For LuYSi2O7 (C2), we search for the pressure that gives a density of 5.103 g/cm³, within 0.010 g/cm³, using PBEsol as implemented in GPAW. We compute this quantity only at 0, 1.5, 3, 4.5 and 6 GPa.

The search begins at 4.5 GPa, which yields 5.260 g/cm³. So far the value is too high. The known trend that pressure raises the density points toward 3 GPa, and the run there produces 5.207 g/cm³. A linear estimate from the last two runs puts the target near 0.1 GPa, so we run at 0 GPa, the closest available setting, and obtain 5.101 g/cm³. This result lies within the tolerance, and the search ends.